Using the unnamed code with r2SCAN, we looked for the share of Ga replaced by Ge at which AlGa3O6 (R3) attains a lattice parameter c of 13.502 Å, accepting results within 0.009 Å. Runs are available at 0, 4.76, 8.33 and 16.67 % and at no other settings.

The first run, at 8.33 %, gives 13.384 Å. The value lies below the target. With only one point we cannot tell the direction, so we tried 4.76 % next and obtained 13.351 Å. Following a straight line through the two most recent runs, we expect the target around 21.1 %. At 16.67 %, the nearest available setting, we obtain 13.497 Å. This is close enough to 13.502 Å to satisfy the tolerance, and the search stops at this point.